For MgSn3O4 (Amm2), we look for the biaxial strain in the (001) plane that gives a density of 5.23 g/cm³ (within 0.01 g/cm³). Calculations with PBE+D3(BJ) in VASP 6.6.1 will tell us. Our choice is limited to -0.8, 0, +0.8 and +1.6 %. Any other setting is outside what we can compute.

The first run is at +0.8 %. It gives 5.28 g/cm³.

We are too high at the moment. Recall that stretching a crystal usually lowers its density. This points us to +1.6 %, which gives 5.23 g/cm³.

The result lies within the tolerance. The search is over after two runs.